Tuning the lattice parameter a of Ga2O3 (R-3c) by pressure

The task is to find the pressure that brings the lattice parameter a of Ga2O3 (R-3c) to 5.097 Å within 0.002 Å. To this end, calculations were performed with revPBE in GPAW. Runs are possible at 0, 1.5, 3 and 6 GPa and at no other settings.

The initial run was made at 0 GPa and produced 5.117 Å. It is established that pressure usually shortens the lattice parameters. Given that the value so far is too high, the next setting to examine is 3 GPa, and its result is 5.096 Å. The target of 5.097 Å is thus reached at 3 GPa, where the value is 5.096 Å.